## The thickness of a film with (11-20) faces at which ZnCd3Te2Se2 (P3m1) attains a chosen electron affinity

We ask at which thickness of a film with (11-20) faces the electron affinity of ZnCd3Te2Se2 (P3m1) reaches 3.890 eV, within 0.030 eV, and answer this with PBE calculations in VASP 6.6.1. Runs are available at 4.4, 6.7, 8.9 and 11.1 Å and at no other settings.

At 8.9 Å, the starting point, the result is 4.023 eV. Since the result is too high and one run alone does not show the direction, a second run followed at 11.1 Å. It yields 4.133 eV. This was a step in the wrong direction. Going to the other side instead, at 6.7 Å, gives 3.874 eV. This meets the target of 3.890 eV within the tolerance, which concludes the search.